At which biaxial strain in its plane does the ionisation energy of SnO (single layer) come to 5.45 eV, within 0.01 eV? I answered this with PBEsol calculations in VASP. Runs can be done at 0, +1, +2 and +4 % and at no other setting.

My first run was at 0 %. It gave 5.51 eV. The first run, made at the limit of the available settings, produced a value that was too high. All remaining candidates therefore lay on one side of it, and of these I took +1 %, which gave 5.45 eV. Since this lies within the tolerance, no further runs were needed. The search took two runs in total.